Adjusting share of In replaced by Al to reach a target band gap in SrLiIn3P4 (P-43m)

At which share of In replaced by Al does SrLiIn3P4 (P-43m) have a band gap of 1.32 eV, to within 0.06 eV? Calculations with HSE06@PBE in GPAW 26.7.0 are used to answer this. These results rest on structures relaxed earlier with PBEsol. Runs are possible only at the following settings: 0, 33.3, 66.7 and 100 %.

Starting at 100 %, the calculation gives 2.18 eV. Starting from an end setting gave a result that is too high. The search therefore proceeds in the one direction left open, to 66.7 %, where the result is 1.66 eV. The linear estimate through the last two points is about 45 %. At 33.3 %, the nearest setting available, the result is 1.33 eV. Here the result falls within the tolerance around the target 1.32 eV, and the search ends.